Among 11 films that contain titanium, one with a work function of 3.57 eV, within 0.07 eV, is sought. The work function is calculated for one candidate after another with PBEsol in the unnamed code. Earlier calculations give the following values of the mean nearest-neighbour distance for the candidates.

<table>
<tr><th>candidate</th><th>crystal structure</th><th>film</th><th>mean nearest-neighbour distance (Å)</th></tr>
<tr><td>TiNbC2(110)</td><td>P4/mmm</td><td>8.8 Å</td><td>2.117</td></tr>
<tr><td>Hf3TiC4(110)</td><td>P4/mmm</td><td>6.8 Å</td><td>2.201</td></tr>
<tr><td>Ti2InNi2(100)</td><td>P4_2/mnm</td><td>3.4 Å</td><td>2.413</td></tr>
<tr><td>Ti5Te2Se2(110)</td><td>C2/m</td><td>10.0 Å</td><td>2.551</td></tr>
<tr><td>ZrTiNbN3(11-20)</td><td>P3m1</td><td>6.2 Å</td><td>2.044</td></tr>
<tr><td>Ti20Al9Ga6(0001)</td><td>–</td><td>11 Å, Ga at the surface</td><td>2.707</td></tr>
<tr><td>LaTiO3(100)</td><td>Pnma</td><td>11.2 Å</td><td>2.044</td></tr>
<tr><td>ZrHfTiN3(010)</td><td>Imm2</td><td>4.4 Å</td><td>2.140</td></tr>
<tr><td>TiReSi(10-10)</td><td>–</td><td>8 Å, Re at the surface</td><td>2.477</td></tr>
<tr><td>Ti2O3(0001)</td><td>R-3c</td><td>9.3 Å</td><td>1.925</td></tr>
<tr><td>TiMoN(100)</td><td>Imma</td><td>8.3 Å</td><td>2.010</td></tr>
</table>

Earlier results for films that contain titanium show that a larger mean nearest-neighbour distance mostly goes with a larger work function. This is used to guide the choice.

The search starts with TiNbC2(110), giving 3.92 eV. Since the target has been exceeded, TiMoN(100) is chosen for its smaller mean nearest-neighbour distance of 2.010 Å, and it gives 3.63 eV. With this result, the search is concluded. This crystal meets the target.